Isotropic strain as a handle on the volume per atom of SiC (P6_3mc)

We look for the isotropic strain that gives SiC (P6_3mc) a volume per atom of 9.42 Å³, within 0.05 Å³, using PBEsol calculations in the unnamed code. For this exercise, the available settings are limited to -3, -2.25, -1.5, -0.75 and 0 %.

At 0 %, the first run gives 10.33 Å³. So far the result is too high, and it is known that a stretched lattice has more volume per atom. The search therefore continues with −0.75 % and obtains 10.10 Å³.

A straight line through the last two runs reaches the target at about −2.97 %. The nearest available setting is −3 %, which gives 9.43 Å³. That is close enough to 9.42 Å³ to lie within the tolerance, so the search stops after three runs.